## Strain along [0001] under uniaxial stress needed for a given mean nearest-neighbour distance of Al2Ni (CdI2 type)

The question is at which strain along [0001] under uniaxial stress the mean nearest-neighbour distance of Al2Ni (CdI2 type) reaches 2.5020 Å, within 0.0010 Å. Calculations with EAM in LAMMPS answer it. Runs are available only at -2.4, -1.6, -0.8 and 0 %.

Run one is at -0.8 % and gives 2.4932 Å. So far the result is too low. Because stretching a crystal usually moves its atoms apart, the search moved to 0 %. That run gave 2.5024 Å.

No further runs are needed. The tolerance is met. By interpolation, the setting for exactly 2.5020 Å is about -0.035 %.